# Longitudinal speed of sound across crystals of space group Pnma: search for a target value

The task was to identify, among 16 crystals of space group Pnma, a crystal with a longitudinal speed of sound of 2.5 km/s ± 0.2 km/s. I calculated candidates one by one using PET-OMAD-S in UPET 0.3.1. Earlier calculations provide the volume per atom for all candidates. I list them here.

```
candidate,volume per atom (Å³)
Sr2Sn,36.5
HfWSi,16.2
Ta2P3,15.5
PdGe,15.8
TlAgTe,26.9
NiB,7.9
ZrMoSi,16.5
PbCl2,25.6
GaIr,14.8
CoB,7.5
BaZrSe3,26.6
TiPtSi,14.5
TiB,10.4
Sr2Ge,32.3
BaH2,17.7
TiPdSi,14.5
```

Earlier results for crystals of space group Pnma show that those with a larger volume per atom mostly have a lower longitudinal speed of sound. I use this to guide the choice.

I began with BaH2, whose longitudinal speed of sound I calculated as 3.4 km/s.

Since the value exceeds the target, I took PbCl2, whose volume per atom is larger at 25.6 Å³. The result was 2.5 km/s.

This is the crystal the search was meant to find, and no further candidates need checking.